This section searches 11 crystals of space group Imm2 for one with an effective electron mass of 0.33 mₑ within 0.01 mₑ. Each candidate's effective electron mass is calculated in turn with PBEsol, using SIESTA. The geometries used here are not relaxed with the same method as the properties. They come from an earlier relaxation with r2SCAN.

The candidates and their band gap, as obtained in earlier calculations, are tabulated below.

```
candidate     band gap (eV)
ZnSiO3                  2.7
MgZn4O5                 1.2
Ga5As3P2                1.0
B5Sb3As2                0.7
ZrHfPb2O6               2.6
Zn5TeSeS3               1.2
Mg2Zn3O5                1.5
MgSiO3                  4.6
Zr2Pb4Sb2O13            1.5
ZnCd2S3                 1.4
Hf3Si3N8                1.4
```

The choice is guided by earlier results for crystals of space group Imm2, in which a larger band gap usually accompanies a larger effective electron mass.

The first candidate is ZnCd2S3, whose effective electron mass comes out at 0.13 mₑ.

With the value below the target, a candidate with a larger band gap is needed, and ZnSiO3 (2.7 eV) gives 0.33 mₑ.

The result is within tolerance of the target, which identifies this as the crystal sought.